The shear strain between [1-100] and [0001] at which the band gap of GaN (wurtzite) reaches 1.854 eV, within 0.006 eV, is determined from PBEsol calculations performed with Quantum ESPRESSO. Only the settings 0, +1.5, +3 and +4.5 % were accessible to the calculations.

The search is started at 0 %, where 1.923 eV is obtained. The value from the first run at an extreme setting was found to be too high, which left settings on one side only. +3 % was taken next and gave 1.850 eV.

The target of 1.854 eV is thus met within the tolerance, and no further runs were required. An interpolated setting of about +2.84 % is obtained for a value of exactly 1.854 eV.